**Screening crystals that contain beryllium for a target minimum direct gap**

I want to find which of the 10 crystals that contain beryllium reaches a minimum direct gap of 0.74 eV, within 0.04 eV. To answer this I calculate one candidate at a time with PBE in the unnamed plane-wave code. I collected the formation energy of the candidates from earlier calculations in the following table.

```
candidate     structure  formation energy (eV/atom)
BeCdSn2P4           I-4                       -0.16
Be3HgTe2S2          R3m                       -0.39
ZnBe3Se3S           R3m                       -0.80
ZnBe3Te2S2          R3m                       -0.58
Be2CdHgS4          P3m1                       -0.58
ZnBe3TeSe2S          Cm                       -0.66
BeCd2Se2S         I-4m2                       -0.63
ZnBe2Cd3Se5S       P3m1                       -0.60
Be3HgSeS3          P3m1                       -0.66
Be3CdTe2S2          R3m                       -0.52
```

Earlier results for crystals that contain beryllium show that those with a higher formation energy mostly have a smaller minimum direct gap. This relation guides the choice among the candidates. The first calculation, for Be3HgTe2S2, gives a minimum direct gap of 0.84 eV. The value lies above the target, which points to a higher formation energy. The next candidate is BeCdSn2P4, with -0.16 eV/atom, and it yields 0.72 eV. This is the crystal I was looking for, so the search ends here.